Among 13 crystals of space group R3, one with a band gap of 4.14 eV, within 0.20 eV, was sought. Each candidate was calculated in turn with LDA in SIESTA. The structures used here had first been relaxed with PBE. The mean atomic mass of every candidate was already known and is listed below.

```
candidate   mean atomic mass (u)
CaSc2SnO6                  34.47
Sc3GaO6                    30.06
ScAl2GaO6                  26.46
Ir4Si3Ge                  115.72
MgZnSiGeO6                 28.64
BaSc2SnO6                  44.19
TiCo2SnO6                  38.04
Al4GaInN6                  31.38
Ga3InO6                    42.00
Al3GaO6                    24.67
MnBiO3                     62.38
LiTaNbHO6                  37.78
SrSc2SnO6                  39.22
```

Among crystals of space group R3, a higher mean atomic mass mostly went with a smaller band gap in earlier results, and the search made use of this. The search started from MgZnSiGeO6, which gave 3.32 eV. To raise the value, a lower mean atomic mass was needed. Al3GaO6, with a mean atomic mass of 24.67 u, came next and gave 4.44 eV. The result was above the target, and the next candidate was chosen with a higher mean atomic mass. This was ScAl2GaO6 (26.46 u), which gave 4.30 eV. The search ended here, since this crystal was the one being looked for.